# Search of crystals of three elements for a target effective hole mass

Which of 15 crystals of three elements has an effective hole mass of 0.699 mₑ within 0.060 mₑ? Candidates are calculated one at a time with LDA in GPAW. Structural relaxation was done separately, with PBE, prior to these calculations. Candidate minimum direct gaps from earlier calculations are tabulated below.

```json
[
  {"candidate": "HfGeO4 (P-42_1m)", "minimum direct gap (eV)": 2.12},
  {"candidate": "Si4SnC5 (Imm2)", "minimum direct gap (eV)": 1.00},
  {"candidate": "Ga2CdTe4 (I-4)", "minimum direct gap (eV)": 0.87},
  {"candidate": "TiSn3O8 (Immm)", "minimum direct gap (eV)": 1.39},
  {"candidate": "TaFeSb (half-Heusler)", "minimum direct gap (eV)": 1.32},
  {"candidate": "AlInS3 (R-3)", "minimum direct gap (eV)": 1.25},
  {"candidate": "Ga5InP6 (Cm)", "minimum direct gap (eV)": 0.91},
  {"candidate": "TaNbSe5 (Cm)", "minimum direct gap (eV)": 0.61},
  {"candidate": "AlAgTe2 (I-42d)", "minimum direct gap (eV)": 0.84},
  {"candidate": "Ga6P5N (C222)", "minimum direct gap (eV)": 0.67},
  {"candidate": "Cd2As2O7 (C2/m)", "minimum direct gap (eV)": 1.74},
  {"candidate": "TiSi3O8 (Immm)", "minimum direct gap (eV)": 1.49},
  {"candidate": "HfGeO4 (Cmmm)", "minimum direct gap (eV)": 1.32},
  {"candidate": "Al4Sb3As (P-4m2)", "minimum direct gap (eV)": 0.78},
  {"candidate": "NbBiO4 (P-4m2)", "minimum direct gap (eV)": 0.94}
]
```

Among crystals of three elements, minimum direct gap and effective hole mass mostly rise together in earlier results: a larger minimum direct gap goes with a larger effective hole mass. The search uses this.

First run: TiSi3O8, giving 1.499 mₑ. The last value is too high. Moving to a smaller minimum direct gap, the next candidate is Si4SnC5, with 1.00 eV. It gives 0.592 mₑ. To raise the value, a crystal with a larger minimum direct gap is taken: AlInS3, at 1.25 eV. Its result is 0.700 mₑ. This is the crystal sought, and the search ends.